For BaCaTi2O6 (P4/mmm), the aim is a uniaxial stress of 1.854 GPa, within 0.200 GPa, and the strain along [110] under uniaxial stress needed for it is sought through calculations with rigid-ion Morse in LAMMPS. Runs could be performed at -1, -0.5, +0.5 and +1 % and at no other settings.

The first run, at +1 %, gives 2.506 GPa. Here the value was too high, and more stretching needs more tensile stress. The next setting chosen on that basis was +0.5 %, giving 1.266 GPa. No setting met the target. The neighbouring settings +0.5 % and +1 % bracket the target of 1.854 GPa, but neither result falls within the tolerance. The closer of the two is +0.5 %, with 1.266 GPa, and a straight line between the two results reaches the target at about +0.74 %.